### Adjusting the biaxial strain in the (100) plane to set the in-plane stress of CrWSi2Ge2 (Amm2)

We sought the biaxial strain in the (100) plane at which CrWSi2Ge2 (Amm2) had an in-plane stress of −11.086 GPa, within 1.000 GPa, and answered the question with LDA in the unnamed plane-wave code. Calculations could be performed at -2, -1, +1 and +2 %, and at these settings alone.

At −1 %, the first calculation yielded −5.320 GPa.

Because more stretching needs more tensile stress, and the value up to this point was too high, −2 % was taken as the next setting. It yielded −11.385 GPa.

It fell within the tolerance, so the search stopped at this point.

Interpolated between the runs, the setting for exactly −11.086 GPa came out at about −1.95 %.